The target is a Young's modulus of 170 GPa, within 4 GPa, among 10 crystals that contain zirconium. Each candidate is calculated in turn with WC, using SIESTA 5.4.2.

From earlier calculations, the formation energy of every candidate is already known:

```json
[
  {"candidate": "Zr2N2O", "structure": "I4/mmm", "formation energy (eV/atom)": -2.377},
  {"candidate": "ZrAs", "structure": "rock salt", "formation energy (eV/atom)": -1.171},
  {"candidate": "Ba2ZrPbO6", "structure": "P4/mmm", "formation energy (eV/atom)": -2.669},
  {"candidate": "Sr3ZrTi2O9", "structure": "P-3m1", "formation energy (eV/atom)": -3.439},
  {"candidate": "ZrAs", "structure": "P6_3/mmc", "formation energy (eV/atom)": -1.232},
  {"candidate": "Ba2ZrSnO6", "structure": "Fm-3m", "formation energy (eV/atom)": -2.935},
  {"candidate": "ZrRuTe", "structure": "half-Heusler", "formation energy (eV/atom)": -0.675},
  {"candidate": "MgZrN2", "structure": "R-3m", "formation energy (eV/atom)": -1.727},
  {"candidate": "Sr2ZrPbO6", "structure": "P4/mmm", "formation energy (eV/atom)": -2.559},
  {"candidate": "BaZrO3", "structure": "cubic perovskite", "formation energy (eV/atom)": -3.536}
]
```

For crystals that contain zirconium, earlier results show that the Young's modulus is mostly lower where the formation energy is higher. This rule guides which candidate comes next. The search opens with ZrAs (P6_3/mmc), whose Young's modulus comes out as 182 GPa. Since the result exceeds the target, ZrAs (rock salt) follows, its formation energy being higher at -1.171 eV/atom. The result is 174 GPa. With this result, the crystal sought has been found, and the search stops after two runs.